Matching a set formation energy among crystals that contain indium

Target: a formation energy of -0.7760 eV/atom, within 0.0800 eV/atom, among 15 crystals that contain indium. Candidates are run one by one with PBEsol in the unnamed plane-wave code. For each candidate, the mean nearest-neighbour distance from earlier calculations is as follows.

```
candidate,structure,mean nearest-neighbour distance (Å)
In4Ni,I4/mmm,2.873
In2Co3S2,R-3m,2.279
InAgPdRe,F-43m,2.780
In2AsP,Pm,2.574
LuYIn2O6,Imm2,2.124
Li2GaInO4,C2/m,2.045
GaInS3,P6_3/mmc,2.445
GaInSbAs,Pmc2_1,2.575
GaIn3SbN3,Pm,2.061
In5Sb2AsP2,Cm,2.615
In4SeS3,Pm-3m,2.826
K2GaInS4,I-4,2.514
ZrInN2,P4/nmm,2.277
ZnIn2O4,spinel,2.066
AlGa3In2As6,Cm,2.475
```

Earlier results show a pattern for crystals that contain indium. Those with a larger mean nearest-neighbour distance mostly also have a higher formation energy, which guides the next pick.

1. The search starts with GaInS3, which gives -0.5274 eV/atom.
2. Above the target. A smaller mean nearest-neighbour distance is tried with ZrInN2 (2.277 Å), which gives -0.8022 eV/atom.

This crystal is the one looked for, found after two runs.